### Search over biaxial strain in the (10-10) plane for a target strain normal to the plane of Ti (hcp)

For Ti (hcp), the biaxial strain in the (10-10) plane is varied until the strain normal to the plane comes to -2.215 % within 0.200 %. Method: GFN1-xTB, program: tblite. Calculations can be carried out at -2.4, -1.2, +1.2 and +2.4 % and at no other settings.

Run 1, at -2.4 %: 2.353 %. Result so far: too high. It is known that a crystal that is stretched in a plane usually gets thinner across it. Accordingly, -1.2 % was run next and gave 1.135 %. The linear estimate is about +2.1 %. Nearest setting: +2.4 %. Result: -2.127 %. The result lies within the tolerance of the target, so the search was ended after three runs.

The table below lists each run described above, in the sequence in which it was made.

| strain (%) | normal strain (%) |
|---|---|
| -2.4 | 2.353 |
| -1.2 | 1.135 |
| 2.4 | -2.127 |